Among 9 crystals that contain tin, we look for one with a maximum zone-centre phonon frequency without LO shift of 560.8 cm⁻¹, to within 20.0 cm⁻¹. Candidates are calculated one after another with PET-OMAD-S in UPET 0.3.1. The table below gives the known mean atomic mass of each candidate.

```
candidate     structure  mean atomic mass (u)
BeSnSb2           I-42d                 92.81
GeSn2S3           P-3m1                 67.70
GaAuSnS4            I-4                 73.38
Ba2Li2Cd3Sn3         Cm                 98.19
Si3Ge2SnC2         Cmm2                 46.53
Sn2NCl             R-3m                 71.72
CaSnBN           P4/nmm                 45.90
Mg3ZnSn2O8         R-3m                 35.98
GeSnS4              I-4                 53.26
```

For crystals that contain tin, earlier results indicate that the maximum zone-centre phonon frequency without LO shift is mostly lower where the mean atomic mass is higher. The choice of candidates follows this trend.

1. For Sn2NCl, the first candidate, the calculated maximum zone-centre phonon frequency without LO shift is 197.9 cm⁻¹.
2. To raise the result, GeSnS4 is taken next, with a lower mean atomic mass of 53.26 u. It gives 382.1 cm⁻¹.
3. Since the value is below the target, we move to a lower mean atomic mass and take CaSnBN, whose mean atomic mass is 45.90 u. The result is 1403.5 cm⁻¹.
4. The linear estimate from the last two results is a mean atomic mass of about 51.97 u. The closest remaining candidate is Si3Ge2SnC2, at 46.53 u, which gives 735.7 cm⁻¹.

The search ends without a match. From the results so far and the rule that guided the search, the wanted crystal should have a mean atomic mass between 46.53 u and 53.26 u, but none of the untried candidates falls in that interval. The closest result was that of Si3Ge2SnC2, at 735.7 cm⁻¹.